We want the density of SnO2 (rutile) to come to 6.81 g/cm³, within 0.01 g/cm³, and ask which biaxial strain in the (001) plane achieves this. The answer comes from TPSS calculations in VASP. The choice is restricted to -0.75, 0, +0.75 and +1.5 %, since these are the only settings at which a run can be made.

At +1.5 %, the starting point, the result is 6.61 g/cm³. So far the value is too low. Physics gives a clear hint here: stretching a crystal usually lowers its density. Following that hint, we move to 0 % and obtain 6.74 g/cm³. A linear estimate from the last two runs puts the target near −0.81 %. The nearest setting we can use is −0.75 %, and it gives 6.81 g/cm³. The search is finished, since this value is close enough to 6.81 g/cm³. It took three runs.